Among 9 crystals of space group P3m1, the aim is to find one whose shear modulus is 5.86 GPa, within 1.00 GPa. Each candidate is calculated in turn with PET-OMat-S using UPET.

The table below lists the mean nearest-neighbour distance of every candidate, taken from earlier calculations.

\begin{tabular}{lr}
\hline
candidate & mean nearest-neighbour distance (Å) \\
\hline
AlGaIn2As4 & 2.55 \\
FePb2TeSe2 & 2.91 \\
MnCrSeS & 2.51 \\
AlGaFeF9 & 1.86 \\
KNaSn7 & 3.19 \\
CdSnPbS3 & 2.85 \\
TiV2MoN4 & 2.09 \\
Zn3HgSeS3 & 2.40 \\
In3NiCu & 2.66 \\
\hline
\end{tabular}

Among crystals of space group P3m1, a larger mean nearest-neighbour distance has mostly gone with a lower shear modulus in earlier results, and the search uses this as a guide.

For the first candidate, In3NiCu, the result is 31.61 GPa.

To bring the value down, a crystal with a larger mean nearest-neighbour distance is chosen: CdSnPbS3, at 2.85 Å. It gives 20.33 GPa.

A straight line through the last two results puts the target at a mean nearest-neighbour distance of about 3.09 Å. Among the crystals left, KNaSn7 comes nearest, at 3.19 Å, and gives 5.61 GPa.

This crystal is the one that was looked for, so the search ends after three runs.